We want the strain along [0001] under uniaxial stress at which ScTe (P6_3/mmc) has a mean nearest-neighbour distance of 2.8874 Å, give or take 0.0008 Å. The runs below use PBEsol in VASP. For this one, runs can be done at 0, +1, +2 and +3 % and nowhere in between.

I started at 0 %, which gives 2.8778 Å. At this point the result is too low. The physics helps here: stretching a crystal usually moves its atoms apart. So +1 % is the sensible next step, and it returns 2.8811 Å. A linear estimate from the last two runs says about +2.9 %. So the next run is at +3 %, the nearest available, giving 2.8890 Å. Since +1 % and +3 % bracket the target, I tried +2 %, which lies between them. That gives 2.8849 Å. Between +2 % and +3 % the result passes through 2.8874 Å, yet both land outside the tolerance. There is no setting in between to try. Of the two, +3 % comes closer, giving 2.8890 Å. Interpolating linearly, the target would be reached at roughly +2.6 %.